## SiGe (Pmma): finding the biaxial strain in the (100) plane for a given in-plane stress

For SiGe (Pmma), which biaxial strain in the (100) plane gives an in-plane stress of 2.20 GPa, within 0.40 GPa? Each run is a Tersoff calculation in LAMMPS 22 Jul 2025. Only the following settings are available: -2.4, -1.2, +1.2 and +2.4 %.

The search begins at −2.4 %, with a result of −4.85 GPa.

Because more stretching needs more tensile stress and the current value is too low, the next setting to try is +1.2 %. This yields 2.14 GPa. The result is close enough to the target 2.20 GPa. No further run is needed.